Screening crystals that contain indium by longitudinal speed of sound

Target: a longitudinal speed of sound of 3.1 km/s, within 0.2 km/s. Candidates: 9 crystals that contain indium. Each is calculated in turn with vdW-DF-cx, using SIESTA. Already known for every candidate is its mean atomic mass:

| candidate | mean atomic mass (u) |
|---|---|
| LiIn2Pt (Heusler) | 107.92 |
| In2CdSiAs4 (I-42m) | 83.73 |
| Sc2GaInS6 (R3) | 46.68 |
| YIn3 (Cu3Au type) | 108.34 |
| ScInN2 (R-3m) | 46.95 |
| In2CdTe4 (I-4) | 121.78 |
| Sc2AlInN4 (P4/mmm) | 35.97 |
| InAs (zinc blende) | 94.87 |
| InSe (NiAs type) | 96.90 |

Earlier results for crystals that contain indium show that those with a higher mean atomic mass mostly have a lower longitudinal speed of sound. This guides the choice. Starting with Sc2GaInS6, the calculation gives 5.7 km/s. The result is above the target. A higher mean atomic mass is needed, so In2CdSiAs4 (83.73 u) comes next and gives 4.2 km/s. Linear estimate from the last two results: mean atomic mass about 110.90 u. The nearest remaining candidate, YIn3 at 108.34 u, gives 3.7 km/s. Too high, so next a crystal with a higher mean atomic mass: In2CdTe4, at 121.78 u. It gives 2.8 km/s. All four runs are done, and none gives the wanted crystal. By the search rule and the results, its mean atomic mass should be between 108.34 u and 121.78 u, but no untried candidate falls there. The closest result was 2.8 km/s, for In2CdTe4.